Calculations with PBEsol in GPAW are used to determine the share of Lu replaced by Hf at which LuB2 (P6/mmm) has a density of 11.3 g/cm³, to within 0.1 g/cm³. It should be kept in mind that the calculations were restricted to 0, 33.3, 66.7 and 100 %.

The first run, at 33.3 %, gives 10.5 g/cm³.

That falls short of the target. To learn which way the value moves, a second run is made at 100 %, yielding 11.3 g/cm³. The value falls within the tolerance, and the search stops here, having used two runs.